The question is at which strain along [0001] under uniaxial stress the uniaxial stress of LiBS2 (P3m1) reaches 2.236 GPa, within 0.200 GPa. I answered it with rev-vdW-DF2 calculations in CP2K. We can run the calculations at -2, -1, +1 and +2 % and at no other setting.

I started at -1 %, which gives -1.263 GPa.

So far the value is too low. The next setting follows from the fact that more stretching needs more tensile stress, which points to +2 %. Its result is 2.251 GPa.

The value is acceptably close to 2.236 GPa, so no further runs are needed.

The runs, interpolated, place exactly 2.236 GPa at around +1.99 %.